Finding the biaxial strain in the (001) plane that gives In2PO5 (P-1) a chosen minimum direct gap

For In2PO5 (P-1), we search for the biaxial strain in the (001) plane that brings the minimum direct gap to 2.579 eV, accepting any result within 0.010 eV. All runs use PBE in SIESTA. The atomic positions and cell shapes had already been relaxed with PBEsol, not with the method used for these calculations. Runs are available at -1.5, -1, -0.5 and 0 % and at no other settings.

At 0 %, the starting point, the calculation yields 2.503 eV. With the starting setting at the edge of what is available and its result below the target, the search can only proceed in one direction. It moves to -1 %, where the calculation returns 2.644 eV. At -0.5 %, the available setting closest to the linear estimate of -0.54 % from the last two runs, the result is 2.575 eV. With this result inside the tolerance, we stop after three runs.

Below is a summary of all runs described in this section, in the order in which they were carried out.

| strain (%) | minimum direct gap (eV) |
|---|---|
| 0 | 2.503 |
| -1 | 2.644 |
| -0.5 | 2.575 |